Screening films with (100) faces for a target ionisation energy

The goal was to identify which of 14 films with (100) faces has an ionisation energy of 7.95 eV to within 0.10 eV. For this purpose, the ionisation energy was calculated with PBEsol in Quantum ESPRESSO 7.5, one candidate after another. The structures entering the calculations were taken from an earlier relaxation with PBE. Values of the band gap for all candidates are available from earlier calculations and are listed below.

| candidate | crystal structure | film | band gap (eV) |
|---|---|---|---|
| Ge3Sn(100) | Pmn2_1 | 8.4 Å, H-capped | 1.1 |
| Hf2SeO3(100) | – | 10 Å, Se at the surface | 0.9 |
| ZnGeN2(100) | Pna2_1 | 13.8 Å | 1.0 |
| MgGeO3(100) | C2/m | 11.6 Å | 1.7 |
| CO2(100) | P4_12_12 | 8.2 Å | 5.0 |
| CdSO4(100) | Pmn2_1 | 13.2 Å | 2.7 |
| Zr2Ti2SO7(100) | – | 8 Å, S at the surface | 2.7 |
| TiGeO4(100) | Cmmm | 16.2 Å | 1.2 |
| LiNO2(100) | Imm2 | 9.9 Å | 2.6 |
| Pb3TeSe2(100) | Immm | 8.9 Å | 0.8 |
| GeSe2(100) | Fdd2 | 12.7 Å | 1.1 |
| SnSiO4(100) | – | 9 Å, O at the surface | 1.8 |
| SiO2(100) | – | 8 Å, O at the surface | 5.4 |
| Si3S2O4(100) | – | 8 Å, S at the surface | 4.5 |

Earlier results for films with (100) faces link a larger band gap to a higher ionisation energy in most cases, and this tendency served as a guide in choosing among them.

For the first candidate, ZnGeN2(100), we obtain an ionisation energy of 5.54 eV. As the value lies below the target, the search continued with Si3S2O4(100), which has a larger band gap of 4.5 eV and gives 6.63 eV. This is below the target, so we turned to a crystal with a larger band gap, namely SiO2(100) (5.4 eV), which gives 8.01 eV. The crystal thus meets the target of 7.95 eV within the tolerance and is the one the search was aimed at.